The task is to identify, from 10 crystals that contain phosphorus, a crystal whose minimum direct gap equals 1.3 eV within 0.1 eV. I proceed candidate by candidate, calculating the minimum direct gap with N12 in VASP 6.6.1. For each candidate I already have the mean nearest-neighbour distance from previous calculations, which the following table lists.

```
candidate	structure	mean nearest-neighbour distance (Å)
NaIn3P2Te2	P-4m2	2.669
Zn2Si2As3P	C2	2.307
KIn3P2Te2	P-4m2	2.712
Zn2Sn2As3P	C2	2.438
Mg2PN3	Cmc2_1	1.762
Al3As2P	Imm2	2.375
BaMg2P2	P-3m1	2.708
LiIn3P2Te2	P-4m2	2.611
AlInP2	I-42d	2.389
Ga2In2AsP3	Pmm2	2.422
```

Earlier results for crystals that contain phosphorus show that those with a larger mean nearest-neighbour distance mostly have a smaller minimum direct gap. I use this to guide the choice of the next candidate. The first candidate is Mg2PN3, with a minimum direct gap of 4.6 eV. Since the value exceeds the target, the next candidate should have a larger mean nearest-neighbour distance. I chose Zn2Sn2As3P (2.438 Å) and obtained 0.2 eV. The straight line through the previous two points meets the target at a mean nearest-neighbour distance near 2.269 Å. I chose Zn2Si2As3P, at 2.307 Å, as the nearest remaining candidate and found 1.3 eV. With this, I have found the crystal sought. The search took three runs.